**Screening of films with (110) faces for surface energy**

The aim is to find, among 8 films with (110) faces, one with a surface energy of 0.67 J/m² to within 0.01 J/m². Candidates are calculated one after another using CHGNet 0.3.0+D3(BJ) in the chgnet package. Each candidate's mean nearest-neighbour distance, from earlier calculations, appears in the table below.

```
candidate      crystal structure    film  mean nearest-neighbour distance (Å)
MgSiAs2(110)               I-42d   8.4 Å                               2.3807
ZnSe(110)            zinc blende   8.0 Å                               2.4195
LiAgTe(110)         half-Heusler   4.6 Å                               2.7596
Sc2Si2O7(110)               C2/m  10.1 Å                               1.7140
AlSb(110)            zinc blende  10.9 Å                               2.6268
TaBiO4(110)             I4_1/amd  10.6 Å                               1.9325
GaP(110)             zinc blende   7.7 Å                               2.3308
BeSe(110)            zinc blende   5.4 Å                               2.1344
```

Guided by earlier results for films with (110) faces, in which a larger mean nearest-neighbour distance mostly came with a lower surface energy, the search picks its candidates accordingly.

1. First in line is TaBiO4(110). Its calculated surface energy is 0.76 J/m².
2. Because the last result is too high, GaP(110) is chosen next for its larger mean nearest-neighbour distance, 2.3308 Å. It yields 0.67 J/m².

In total two runs were needed to find the crystal that was looked for.